Search over biaxial strain in the (0001) plane for a chosen mean nearest-neighbour distance of VSnS4 (P3m1)

The aim was to find the biaxial strain in the (0001) plane at which the mean nearest-neighbour distance of VSnS4 (P3m1) reached 2.4628 Å, within 0.0008 Å. This was determined by calculations with PET-OMat-S+D3(BJ) in UPET. The runs were restricted to the following settings: -2.25, -1.5, -0.75 and 0 %.

At 0 %, the starting point, the result was 2.4687 Å. The value so far was too high. Since stretching a crystal usually moves its atoms apart, the next run used −0.75 %, which gave 2.4630 Å. With this value inside the tolerance, the search was complete after two runs.